For In6SbAs3P2 (P3m1) I wanted the biaxial strain in the (0001) plane at which the density reaches 6.644 g/cm³, within 0.008 g/cm³. I searched for it with PET-OMAD-S calculations in UPET. The available settings are 0, +1, +2 and +3 %. No runs are possible between or beyond these values.

At 0 %, the first run gave 6.705 g/cm³. At this point the result was too high. It is known that stretching a crystal usually lowers its density, and that told me which side to search on. The next setting was +2 %, with a result of 6.600 g/cm³.

Drawing a straight line through the last two results, I expected the target near +1.2 %. The closest setting I could use was +1 %, which gave 6.649 g/cm³. Since this lies within the tolerance, no further runs were needed. The search took three runs in total.